To find a crystal among 13 crystals that contain scandium with a band gap of 1.076 eV to within 0.200 eV, sequential HSE06 calculations were carried out in the unnamed plane-wave code. The following table lists the candidates together with their volume per atom, taken from earlier calculations.

| candidate | structure | volume per atom (Å³) |
|---|---|---|
| ScVB2O6 | R-3 | 9.48 |
| Sc3InN | Pm-3m | 17.61 |
| ScAlGa2O6 | C2/m | 10.11 |
| Sc4AlInN6 | Cmmm | 11.08 |
| Sc2GeTe4 | I-4m2 | 28.89 |
| ScWO4 | Cmmm | 11.50 |
| ScIn3C3 | P6_3/mmc | 15.31 |
| ScGa3C3 | P6_3/mmc | 12.05 |
| Sc2InN3 | I4/mmm | 11.73 |
| La2ScAlO6 | C2/m | 11.99 |
| ScTl3C3 | P6_3/mmc | 16.63 |
| ScGaB2O6 | R-3 | 9.28 |
| ScAl3C3 | P6_3/mmc | 11.52 |

The selection relied on a trend observed earlier for crystals that contain scandium: where the volume per atom was larger, the band gap was mostly smaller. The calculation for Sc2InN3, the first candidate, yielded 1.570 eV. The result exceeded the target, so a candidate with a larger volume per atom was calculated next. For ScGa3C3, with 12.05 Å³, the result was 1.093 eV. This crystal was therefore identified as the one sought, and the search ended after two runs.